## Finding the number of layers at which MgBr2 (CdI2 type) reaches a target minimum direct gap

This workflow looks for the number of layers that brings the minimum direct gap of MgBr2 (CdI2 type) to 5.49 eV, allowing a deviation of 0.02 eV, and answers the question with r2SCAN+D3(BJ) calculations in VASP. The geometries entering the workflow had already been relaxed using PBE+D3(BJ), not the method of the property calculations. Calculations are limited to a fixed set of settings, namely 1, 2, 3 and 4 layers.

The search begins at 1 layer, where the calculation gives 5.75 eV. With the starting setting at the edge of what is available and its result above the target, the search can only proceed in one direction. It moves to 3 layers, where the calculation returns 5.48 eV. This result lies within the tolerance around the target of 5.49 eV, so the search stops here after two runs.